We ask which of 12 films with (110) faces that contain cobalt has a net spin moment per atom of 0.96 μB, within 0.07 μB. The net spin moment per atom is calculated with LDA in SIESTA, one candidate at a time. Structural relaxation had been carried out beforehand with PBEsol, and these structures were used without change.

Earlier calculations give the density of states near the Fermi level of each candidate, as listed in the following table.

| candidate | crystal structure | film | DOS within 0.2 eV of the Fermi level (states/eV per atom) |
|---|---|---|---|
| AlCo2Rh(110) | Pmmm | 8.4 Å | 1.32 |
| CoNi2Pt3(110) | P4/mmm | 3.8 Å | 1.61 |
| Fe2CoNi(110) | Pmmm | 6.1 Å | 1.19 |
| FeCoNi2(110) | Pmmm | 8.0 Å | 0.97 |
| NbFeCoSi(110) | F-43m | 4.1 Å | 0.92 |
| FeCo2Ni(110) | P4/mmm | 3.5 Å | 1.49 |
| CoMoSi(110) | half-Heusler | 5.8 Å | 0.63 |
| Al2CoRu(110) | P4/mmm | 6.2 Å | 1.06 |
| Al13Co6Ni3Ag2Ir6(110) | – | 8 Å, Ag at the surface | 0.62 |
| CoNiSi2(110) | Pmm2 | 4.3 Å | 0.77 |
| ZnCrFeCo(110) | F-43m | 4.1 Å | 1.29 |
| Al13Co6Ni3Pt2Ir6(110) | – | 8 Å, Pt at the surface | 0.72 |

Earlier results give a useful pointer here: among films with (110) faces that contain cobalt, those with a higher density of states near the Fermi level tend, in most cases, to have a larger net spin moment per atom as well. A first calculation on FeCoNi2(110) yields 1.40 μB. Being above the target, this result leads us to CoNiSi2(110), which has a lower density of states near the Fermi level of 0.77 states/eV per atom. The calculation returns 0.00 μB. From a linear estimate based on the last two results, the target should lie at a density of states near the Fermi level near 0.91 states/eV per atom. The nearest remaining candidate, NbFeCoSi(110) at 0.92 states/eV per atom, gives 0.00 μB. Taken together, the results so far and the rule that guided the search place the wanted crystal at a density of states near the Fermi level between 0.92 states/eV per atom and 0.97 states/eV per atom. None of the untried candidates falls in that range, so the search ends here without a match. The closest result came from FeCoNi2(110), with 1.40 μB.